The task was to set the strain along [010] under uniaxial stress so that TaNb3N4 (Pmm2) had a transverse strain of -0.48 %, within 0.05 %. Calculations with PBE in VASP answered it. We could run the calculations at -3, -1.5, +1.5 and +3 % and at no other settings.

The search began at -3 %, which gave 0.55 %. The current value was too high. The next step followed from the fact that a crystal that is stretched in one direction usually shrinks across it. We chose -1.5 %. It gave 0.27 %. The linear estimate from the last two runs was about +2.5 %. The nearest setting we could use was +3 %. There the value was -0.51 %. This was within the tolerance. The search stopped.

For reference, every run is listed below in the order it was made.

```
strain (%)	transverse strain (%)
-3	0.55
-1.5	0.27
3	-0.51
```